Tuning the density of BaSrZrSnO6 (F-43m) by biaxial strain in the (001) plane

This search determines the biaxial strain in the (001) plane that gives BaSrZrSnO6 (F-43m) a density of 6.383 g/cm³ within 0.010 g/cm³. Each run is a PBEsol calculation in GPAW 26.7.0. The available settings are limited to -0.8, 0, +0.8 and +1.6 %.

The first run, at 0 %, gives 6.308 g/cm³.

The value so far is too low. Since stretching a crystal usually lowers its density, the next setting is -0.8 %, which gives 6.380 g/cm³. The value falls inside the tolerance, which ends the search.